Objective: identify which of 11 crystals that contain aluminium has a band gap of 2.525 eV, within 0.090 eV. The band gap is calculated with G0W0@PBE in VASP 6.6.1, one candidate at a time. Structural relaxation was done separately, with PBE, prior to these calculations. The mean atomic mass of each candidate is already known and is listed below.

| candidate | structure | mean atomic mass (u) |
|---|---|---|
| Al3BAs4 | P-43m | 48.9 |
| ScAlGaN3 | P3m1 | 30.6 |
| YAl2BN4 | P3m1 | 26.2 |
| AlBN2 | Cm | 16.5 |
| YSc2Al2InN6 | C2 | 36.0 |
| ZrAlIn2BO6 | R3m | 41.3 |
| Al5GaSb2As3P | Pm | 58.7 |
| ScAl3N4 | P3m1 | 22.7 |
| AlAgO2 | R-3m | 41.7 |
| Sc2AlN3 | I-4m2 | 26.5 |
| AlB3P4 | P-43m | 22.9 |

The choice of candidate follows a trend seen in earlier results for crystals that contain aluminium. There, a higher mean atomic mass mostly comes with a smaller band gap. Candidate 1: Al5GaSb2As3P. Result: 1.225 eV. Since the value falls short of the target, AlAgO2 is chosen next for its lower mean atomic mass of 41.7 u. Result: 2.587 eV. This crystal satisfies the requirement, so no further candidates are checked. Total: two runs.